Among 10 crystals of space group Pm-3m that contain antimony, we want one with a mean nearest-neighbour distance of 3.095 Å, give or take 0.030 Å. The calculations use r2SCAN in VASP and treat one candidate per run.

We already have the mean atomic mass for all candidates, as listed here.

\begin{tabular}{lr}
\hline
candidate & mean atomic mass (u) \\
\hline
Mg3SbN & 41.74 \\
La4BiSb3 & 141.24 \\
Lu3ScSb4 & 132.11 \\
Mn4Co8PbSb3 & 78.98 \\
Mn4Co8Pb3Sb & 89.66 \\
Ba3SbN & 109.55 \\
Al4SbAs3 & 56.81 \\
SbO & 68.88 \\
Al4Sb3As & 68.52 \\
Sb & 121.76 \\
\hline
\end{tabular}

Among crystals of space group Pm-3m that contain antimony, a higher mean atomic mass has mostly gone with a larger mean nearest-neighbour distance in earlier results, and the search uses this to choose the next candidate.

We start with SbO, which gives 2.311 Å.

Too low, so we choose a higher mean atomic mass. The next candidate is La4BiSb3 (141.24 u), which gives 3.292 Å.

The linear estimate from the last two results is a mean atomic mass of about 126.71 u. We take Sb, the nearest candidate left with 121.76 u, and obtain 3.086 Å.

Its result is within the tolerance, so the search stops here with this crystal as the answer.